We ask at which biaxial strain in the (001) plane the Drude plasma energy of TaC (rock salt) reaches 8.349 eV, within 0.010 eV. We answer this with PBEsol calculations in the unnamed plane-wave code. Calculations are available only at -0.5, 0, +0.5 and +1 %.

Our first run uses 0 % and returns 8.305 eV. The result lies below the target. A second run at −0.5 % is needed to find the direction. It yields 8.375 eV. The closest result, 8.375 eV, comes from −0.5 %. It still lies outside the tolerance. The target of 8.349 eV lies between the results of the neighbouring settings −0.5 % and 0 %. A linear interpolation between them gives about −0.31 %. No setting therefore satisfies the target.